# Films with (100) faces screened for a given ionisation energy

The question is which of 16 films with (100) faces has an ionisation energy of 3.8 eV, within 0.1 eV. The ionisation energy is calculated for one candidate at a time with PBEsol in the unnamed plane-wave code.

For reference, band gap is listed below for all candidates, taken from calculations made earlier.

```
candidate	crystal structure	film	band gap (eV)
MgZnHgTe3(100)	Imm2	6.7 Å	1.284
InTlS2(100)	I4/mcm	3.9 Å	1.494
SiC(100)	C2/m	10.0 Å	0.574
WO3(100)	P4/ncc	10.5 Å	1.490
ZnGeO3(100)	Pnma	10.1 Å	1.546
In5Sb2P3(100)	I-4m2	4.3 Å	0.988
SrCu2S2(100)	I4/mmm	11.2 Å	0.338
Zn5TeSe2S2(100)	Imm2	4.0 Å	1.835
ThSO(100)	P4/nmm	7.9 Å	2.128
Pb3O4(100)	Pbam	6.8 Å	1.687
Ag3AsS4(100)	Pmn2_1	15.5 Å	0.809
Ba2CdAs2(100)	Cmc2_1	4.6 Å	1.040
Hf2Ti2TeO7(100)	–	12 Å, Te at the surface	0.508
CaLi2SiO4(100)	I-42m	12.6 Å	3.943
GaInO3(100)	C2/m	19.1 Å	1.736
Lu4S5O(100)	C2	19.6 Å	2.353
```

Previous calculations on films with (100) faces mostly show a higher ionisation energy for those with a larger band gap. The search was guided accordingly.

First, MgZnHgTe3(100) is tried, giving 5.1 eV.

The value lies above the target, and a candidate with a smaller band gap is taken: Hf2Ti2TeO7(100) (0.508 eV), which gives 5.1 eV.

The result is above the target. SrCu2S2(100), whose band gap is smaller (0.338 eV), is calculated next, and 3.8 eV is obtained.

The target of 3.8 eV is met within the tolerance, so this crystal is the one that was looked for.